# Selecting from crystals that contain germanium by mean nearest-neighbour distance

The target is a mean nearest-neighbour distance of 2.1274 Å within 0.0300 Å. Candidates are 10 crystals that contain germanium, calculated successively with MACE-MPA-0 in MACE.

For guidance, the mean atomic mass of each candidate is listed:

<table>
<tr><th>candidate</th><th>structure</th><th>mean atomic mass (u)</th></tr>
<tr><td>Si4GeSn2CO16</td><td>C2</td><td>29</td></tr>
<tr><td>SiGe5</td><td>I-4m2</td><td>65</td></tr>
<tr><td>Si9Ge</td><td>Cm</td><td>33</td></tr>
<tr><td>Ge3Sn5C4</td><td>P3m1</td><td>72</td></tr>
<tr><td>Ge5Sn3C2</td><td>Imm2</td><td>74</td></tr>
<tr><td>SiGe3Sn6</td><td>R3m</td><td>96</td></tr>
<tr><td>HfSiGeN4</td><td>Pm</td><td>48</td></tr>
<tr><td>Ge2Sn3C</td><td>I-4m2</td><td>86</td></tr>
<tr><td>HfGe2SnO6</td><td>I4/m</td><td>54</td></tr>
<tr><td>HfSi2GeO8</td><td>Pm</td><td>36</td></tr>
</table>

For crystals that contain germanium, earlier results link a higher mean atomic mass mostly to a larger mean nearest-neighbour distance. This guides the selection.

For Ge2Sn3C, the first candidate, the mean nearest-neighbour distance is 2.4514 Å. Since the value lies above the target, we turn to SiGe5, whose mean atomic mass is lower at 65 u. It gives 2.4449 Å. Too high. A lower mean atomic mass is needed, so HfSi2GeO8 (mean atomic mass 36 u) is calculated, giving 1.8466 Å. Joining the last two results by a straight line gives a mean atomic mass of about 50 u for the target. HfSiGeN4, with 48 u, is nearest and gives 1.8159 Å. The result of HfSiGeN4 moved away from the target, against the rule of thumb, so the mean atomic mass is not all that counts. The search continues. To raise the result, the next candidate has a higher mean atomic mass: HfGe2SnO6 at 54 u, yielding 2.1367 Å. This crystal fulfils the requirement, and the search is complete after five runs.